The aim is to find the biaxial strain in the (001) plane that brings the volume per atom of HfO2 (Pca2_1) to 10.95 Å³ within 0.03 Å³, using PBE calculations performed in VASP. The available runs are restricted to the settings -2, -1, 0, +1 and +2 %.

The search starts at +1 %, where the result is 11.42 Å³.

As the current value is too high and stretching a crystal usually gives it more volume, the search moves to 0 %. The result there is 11.25 Å³.

The last two results, joined by a straight line, reach the target at roughly −1.8 %. At −2 %, the nearest available setting, the result is 10.94 Å³.

The result agrees with the target of 10.95 Å³ within the tolerance, so no further run is needed.